**Matching a desired band gap within crystals of space group I-42d**

A band gap of 1.023 eV, within 0.030 eV, was sought among 8 crystals of space group I-42d by calculating one candidate at a time with PBEsol+D3(BJ) in SIESTA 5.4.2.

Values of the formation energy, obtained in earlier calculations, are available for all candidates and are listed below.

| candidate | formation energy (eV/atom) |
|---|---|
| ZnGeAs2 | −0.0410 |
| GaCuTe2 | −0.0716 |
| GaCuS2 | −0.7239 |
| MgHgTe2 | −0.3839 |
| MgSiP2 | −0.3688 |
| MgHgS2 | −0.9334 |
| MgPbP2 | 0.0123 |
| MgGeAs2 | −0.1799 |

Among crystals of space group I-42d, a higher formation energy has been found in earlier results to go mostly with a smaller band gap, and the choice of candidates was guided accordingly.

First, GaCuTe2 was calculated, yielding a band gap of 0.516 eV.

As the value fell short of the target, MgHgTe2, whose formation energy is lower at −0.3839 eV/atom, was calculated next and gave 1.019 eV.

The result matches the target of 1.023 eV, and the search among the crystals was ended.